TiAl2Co (R3m): vary thickness of a film with (11-20) faces until the surface energy is 1.38 J/m² (tolerance 0.01 J/m²). Calculated with r2SCAN using VASP. Runs are available only at 4.3, 5.7, 7.1 and 8.5 Å.

At 5.7 Å: 1.44 J/m². Too high. One run does not show the direction, so a second run at 4.3 Å: 1.54 J/m².

The last step went the wrong way, so the next run is at 8.5 Å. It gives 1.38 J/m². That meets the tolerance. No further runs needed.